Among 11 crystals of space group Pmm2, the goal is a minimum direct gap of 0.620 eV, within 0.080 eV. Candidates are calculated individually with r2SCAN using VASP.

From earlier calculations, the mean nearest-neighbour distance of each candidate is already known:

| candidate | mean nearest-neighbour distance (Å) |
|---|---|
| Al4Sb2AsP | 2.492 |
| SnPbTe2 | 3.108 |
| KScTeS | 2.713 |
| Zn8Te7Se | 2.597 |
| Pb8Se5S3 | 3.023 |
| BaHf2SnO6 | 2.153 |
| ScCuSeS | 2.382 |
| Zr2SnPbO6 | 2.120 |
| LaNbPb2O6 | 2.083 |
| AlGaSbAs | 2.530 |
| AlIn7As8 | 2.595 |

To choose the next candidate, it helps that for crystals of space group Pmm2 a larger mean nearest-neighbour distance has mostly gone with a smaller minimum direct gap in earlier results.

For the first calculation I took Zn8Te7Se. The result is 1.534 eV. That is too high, so the next candidate should have a larger mean nearest-neighbour distance: Pb8Se5S3, with 3.023 Å. It gives 0.624 eV. With this result the crystal counts as a match for 0.620 eV, and no further candidates need to be checked.